The search here runs through 13 point defects in crystals that contain lanthanum, looking for a substitution energy of 7.1 eV within 0.3 eV. Each candidate is calculated in turn with PBE, using Quantum ESPRESSO. Earlier calculations already give the change in volume per atom of each candidate, as the table shows.

| candidate | crystal structure | defect | change in volume (%) |
|---|---|---|---|
| LaZnPO | P4/nmm | Al-doped, −2.4% biaxial strain in the (001) plane, cell of 32 atoms | -0.53 |
| LaGaO3 | R-3c | Zn-doped, cell of 30 atoms | 0.68 |
| La2Hf2O7 | Fd-3m | N-doped, cell of 44 atoms | 0.28 |
| LaHO | P4/nmm | N-doped, cell of 24 atoms | 0.66 |
| La2O3 | P-3m1 | Hf-doped, cell of 30 atoms | -2.51 |
| LaRu3B2 | P6/mmm | C-doped, cell of 36 atoms | -0.35 |
| LaAl2Ge2 | P-3m1 | Si-doped, cell of 30 atoms | -0.45 |
| LaNbO4 | I4_1/a | Zr-doped, cell of 24 atoms | -7.39 |
| LaBO3 | P2_1/m | N-doped, cell of 30 atoms | 0.58 |
| LaB4C2 | Amm2 | Hf-doped, cell of 28 atoms | -1.23 |
| La2TiPbO6 | R-3 | Bi-doped, cell of 40 atoms | 4.60 |
| LaCrO3 | R-3c | Co-doped, cell of 30 atoms | -0.89 |
| LaTaO4 | Cmc2_1 | P-doped, cell of 24 atoms | 1.32 |

Guided by earlier results for point defects in crystals that contain lanthanum, the search relies on the finding that those with a larger change in volume per atom mostly show a higher substitution energy. To begin, N-doped LaHO is calculated. Its substitution energy is 5.5 eV. Below the target, then. Next in line is P-doped LaTaO4, chosen for its larger change in volume per atom of 1.32 %, and it gives 6.9 eV. This crystal fits, and the search ends here.